Tuning the volume per atom of TaRu3 (Cu3Au type) by strain along [110] under uniaxial stress

This section reports on a search for the strain along [110] under uniaxial stress at which TaRu3 (Cu3Au type) attains a volume per atom of 14.82 Å³, with a tolerance of 0.01 Å³. All runs use PET-OMat-S in UPET. It should be noted that results can be obtained only at 0, +0.5, +1 and +1.5 %.

The initial run was made at +1.5 % and produced 14.88 Å³.

The value obtained so far is too high. Since stretching a crystal usually gives it more volume, the next run was made at +1 %, which gives 14.85 Å³.

A linear estimate from the last two results places the target at about +0.50 %. The run was made at +0.5 %, the closest setting available, and yielded 14.82 Å³.

This value agrees with the target of 14.82 Å³ within the tolerance, and the search ends here.